At which strain along [1-100] under uniaxial stress does the volume per atom of Al4Ga2As3N3 (P3m1) reach 16.110 Å³, within 0.009 Å³? Calculations with PET-OMAD-S in UPET 0.3.1 answer this. A run can be set up at -1.6, -0.8, 0, +0.8 and +1.6 %, but not at any other setting.

Starting at +0.8 %, the calculation gives 16.189 Å³. So far the result is too high. It is known that stretching a crystal usually gives it more volume. This points to 0 % as the next setting, which gives 16.148 Å³. A linear estimate from the last two runs points to about −0.74 %. The closest setting on offer is −0.8 %. It gives 16.108 Å³. That meets the target within the tolerance, so the search finishes with three runs.